The task: among 13 films that contain platinum, find one whose work function is 4.556 eV, within 0.050 eV. We run PBEsol in SIESTA for one crystal at a time.

First, the mean nearest-neighbour distance of every candidate. Earlier calculations give these values:

```
candidate	crystal structure	film	mean nearest-neighbour distance (Å)
Ti2PtRu2Si(001)	–	7 Å, Pt at the surface	2.454
VNiPt(001)	C2/c	8.5 Å	2.497
PtSn4(110)	Ccce	11.2 Å	2.730
YPt(001)	Pnma	11.0 Å	2.801
PtSi(010)	Pnma	5.5 Å	2.391
NiPtSi2(110)	P4mm	9.2 Å	2.351
Ni2AuPt(110)	–	8 Å, Au at the surface	2.547
PtO(101)	P4_2/mmc	10.7 Å	2.005
Ni2Pt(010)	P2_1/m	5.3 Å	2.428
FeNi2Pt(110)	Pmmm	6.3 Å	2.479
LaMgPt2(111)	–	9 Å, Pt at the surface	2.767
NiPtGe2(010)	Pmc2_1	6.1 Å	2.405
PtSn(11-20)	NiAs type	4.1 Å	2.710
```

Among films that contain platinum, a larger mean nearest-neighbour distance mostly goes with a smaller work function, according to earlier results. That helps us pick the next candidate. We start with Ni2AuPt(110). The result is 4.914 eV. The result is too high. We move to a larger mean nearest-neighbour distance and take PtSn(11-20) (2.710 Å). It gives 4.537 eV. That is close enough to 4.556 eV. This crystal is the one we wanted.